Among 12 films with (010) faces, one with a work function of 2.05 eV, within 0.08 eV, was sought. Candidates were calculated one after another with PBEsol, using GPAW.

The mean nearest-neighbour distance of each candidate, known from earlier calculations, was as follows.

```
candidate      crystal structure    film  mean nearest-neighbour distance (Å)
Ta2WMo(010)                 Immm   4.6 Å                                 2.65
PdGe(010)                   Pnma   8.9 Å                                 2.45
SrAl2Ga2(010)               C2/m   8.8 Å                                 2.77
HfPdSi(010)                 Pnma   3.8 Å                                 2.55
Ga(010)                     Cmce  15.3 Å                                 2.57
FeCo(010)                   Cmmm  15.9 Å                                 2.41
Cs2Rb(010)                  Fmmm   7.5 Å                                 5.00
WMoO4(010)                  Cmmm  10.5 Å                                 1.94
TiMo(010)                   Cmmm   6.9 Å                                 2.64
TiSiGe(010)                 Fdd2  10.8 Å                                 2.57
MoCS(010)                 Cmc2_1  10.1 Å                                 1.88
Ca2AgGe(010)                Amm2   7.7 Å                                 2.81
```

For films with (010) faces, earlier results indicated that the work function was mostly smaller where the mean nearest-neighbour distance was larger. This rule guided the search.

For the first candidate, SrAl2Ga2(010), the result was 3.82 eV.

The value lay above the target, so Cs2Rb(010), with a larger mean nearest-neighbour distance (5.00 Å), followed. It gave 2.10 eV.

The search ended with Cs2Rb(010), whose result of 2.10 eV met the target of 2.05 eV. In total, two runs were made.